Target bulk modulus among crystals that contain germanium

Among 13 crystals that contain germanium, a crystal with a bulk modulus of 158.6 GPa, within 5.0 GPa, is sought. Each candidate is calculated in turn with PBE using GPAW 26.7.0.

The table lists the mean nearest-neighbour distance of the candidates, as obtained in earlier calculations.

| candidate | mean nearest-neighbour distance (Å) |
|---|---|
| ZnGeAs2 (P-4m2) | 2.4668 |
| NaCdAu2Ge2 (Imm2) | 2.7483 |
| Si2Ge3Sn (Imm2) | 2.4630 |
| Si3Ge7 (R3m) | 2.4364 |
| GeSiC2 (P6_3mc) | 1.9194 |
| Si11Ge (Cm) | 2.3723 |
| BaMoGeO6 (P312) | 2.0181 |
| CeCuAgGe2 (I-4m2) | 2.6639 |
| ZnGeAs2 (I-42d) | 2.4799 |
| SiGe (P-6m2) | 2.4032 |
| Li3Ge2 (P4/mbm) | 2.6328 |
| SiGeS4 (I-4) | 2.1696 |
| Si4Ge3C (P-43m) | 2.1690 |

Among crystals that contain germanium, those with a larger mean nearest-neighbour distance have mostly had a lower bulk modulus in earlier results, and the search uses this as a guide. The search starts with Si2Ge3Sn, which gives 63.6 GPa. This is below the target, so the next candidate has a smaller mean nearest-neighbour distance: BaMoGeO6, with a mean nearest-neighbour distance of 2.0181 Å. It gives 91.3 GPa. With the result too low, the search turns to a smaller mean nearest-neighbour distance. GeSiC2, with 1.9194 Å, gives 194.8 GPa. The search ends without a match. From the results so far and the rule that guided the search, the wanted crystal should have a mean nearest-neighbour distance between 1.9194 Å and 2.0181 Å, but none of the untried candidates lies in that interval. The closest result was that of GeSiC2, at 194.8 GPa.